## Identifying crystals of two elements with a target mean nearest-neighbour distance

Among 12 crystals of two elements, we seek one with a mean nearest-neighbour distance of 2.5075 Å to within 0.0300 Å, calculating the mean nearest-neighbour distance with MACE-MPA-0 in MACE for one candidate at a time. Each candidate is listed below together with its mean atomic mass, which is known beforehand.

\begin{tabular}{lrr}
\hline
candidate & structure & mean atomic mass (u) \\
\hline
Pt3Sn & Cu3Au type & 176 \\
HfF2 & I4/mmm & 72 \\
GdB6 & Pm-3m & 32 \\
ScNb3 & P2/m & 81 \\
PtSi & zinc blende & 112 \\
Mn7Co & Cmmm & 55 \\
AlSn & P6\_3/mmc & 73 \\
ScZr3 & Cu3Au type & 80 \\
Sn3O4 & P4\_2/mbc & 60 \\
CdAg & CsCl type & 110 \\
RhO2 & fluorite & 45 \\
MgAu & CsCl type & 111 \\
\hline
\end{tabular}

For crystals of two elements, earlier data suggest that the mean nearest-neighbour distance is mostly larger where the mean atomic mass is higher, which is used to direct the search. The first candidate, ScZr3, gives a mean nearest-neighbour distance of 3.1987 Å. As this exceeds the target, a crystal with a lower mean atomic mass is chosen next: RhO2, with 45 u, which gives 2.1080 Å. From a linear estimate through the last two points, the target should lie at a mean atomic mass of approximately 58 u. We therefore calculate Sn3O4 (60 u), the nearest remaining candidate, obtaining 2.1160 Å. The result is below the target, so AlSn, with a higher mean atomic mass of 73 u, is calculated next and gives 2.7201 Å. A linear estimate from the last two results suggests that the target corresponds to a mean atomic mass near 68 u. The nearest remaining candidate is HfF2, with 72 u, which yields 2.2981 Å. The search concludes without identifying a suitable crystal. The data gathered so far, together with the search criterion, place the required mean atomic mass in the range 72 u to 73 u, yet no candidate still awaiting calculation lies in this range. The nearest value, 2.2981 Å, belongs to HfF2.